Finding the share of S replaced by Te at which NbAg3S4 (P-43m) reaches a target band gap

Target: a band gap of 1.726 eV (tolerance 0.050 eV) for NbAg3S4 (P-43m), to be reached by adjusting the share of S replaced by Te. Method r2SCAN, code VASP. Only the settings 0, 25, 50 and 75 % are available for runs.

Run 1, at 75 %: 1.134 eV. Too low at the extreme setting, so the next run moves inward. At 25 % the result is 1.619 eV.

The direction was right, but the step was too short. Continuing to 0 % gives 1.871 eV. The target, 1.726 eV, lies between the results for 0 % and 25 %, which are adjacent settings. Both miss the tolerance. Closest: 25 % (1.619 eV). A straight line between the two points gives about 14 %.